Screening of films with (001) faces for a chosen value of the ionisation energy

This search targets an ionisation energy of 3.82 eV (within 0.10 eV) among 12 films with (001) faces. I calculate candidates one by one with PBEsol in VASP 6.6.1. Earlier calculations give the mean nearest-neighbour distance for each candidate, as summarised below.

| candidate | crystal structure | film | mean nearest-neighbour distance (Å) |
|---|---|---|---|
| CsReO4(001) | I4_1/amd | 7.3 Å | 1.96 |
| GeSnO4(001) | P-42_1m | 18.3 Å | 1.93 |
| MgWO4(001) | P2/c | 9.9 Å | 1.85 |
| Sc2InN3(001) | – | 10 Å, Sc at the surface | 2.14 |
| TiO2(001) | P4_2/mnm | 5.9 Å | 1.79 |
| Ba2ZnO3(001) | C2/c | 18.7 Å | 2.17 |
| Ta2O5(001) | C2/c | 8.0 Å | 1.85 |
| ZrTiO4(001) | P2/c | 10.2 Å | 1.93 |
| MgTa2O6(001) | P4_2/mnm | 9.2 Å | 1.89 |
| NaClO4(001) | Cmcm | 14.2 Å | 1.61 |
| ZrHfO4(001) | P2/c | 5.3 Å | 2.05 |
| ZrO2(001) | P2_1/c | 10.4 Å | 2.02 |

I guide the selection by a trend seen in earlier results for films with (001) faces: a larger mean nearest-neighbour distance mostly comes with a lower ionisation energy.

The first candidate is TiO2(001), for which I obtain 6.86 eV. Since the value is too high, the next candidate should have a larger mean nearest-neighbour distance. I take Sc2InN3(001) (2.14 Å), which yields 3.79 eV. The value agrees with 3.82 eV within the tolerance, so this crystal is the answer to the search.